The aim of this search is to find the biaxial strain in the (001) plane at which the volume per atom of TiSi2 (Fddd) reaches 14.29 Å³, within 0.05 Å³. Each setting is checked by a calculation with PBEsol in VASP. No runs can be made between the listed settings, which are -2, -1, 0, +1 and +2 %.

The first run, at 0 %, gives 13.80 Å³.

The latest result is too low. The next setting is taken from the side indicated by the fact that stretching a crystal usually gives it more volume, so the search proceeds to +2 %, where the value is 14.29 Å³. The run at +2 % gives 14.29 Å³, which meets the target of 14.29 Å³. In total, two runs were needed.